Which pressure brings the lattice parameter a of AlGa2N3 (P3m1) to a set value?

Which pressure gives AlGa2N3 (P3m1) a lattice parameter a of 3.156 Å, to within 0.003 Å? Runs with PET-OMat-S in UPET settle the question. For this task, you pick your runs from 0, 3, 6 and 12 GPa and from nothing else.

The first run, at 0 GPa, gives 3.188 Å. The current value is too high. From physics we know that pressure usually shortens the lattice parameters, so 3 GPa is the sensible next choice. It yields 3.171 Å. A straight line through the last two runs reaches the target at about 5.6 GPa. The nearest available setting is 6 GPa, which gives 3.154 Å. This lies within the tolerance, so the search stops.

The table below lists every run described above, in the order in which they were made.

| pressure (GPa) | a (Å) |
|---|---|
| 0 | 3.188 |
| 3 | 3.171 |
| 6 | 3.154 |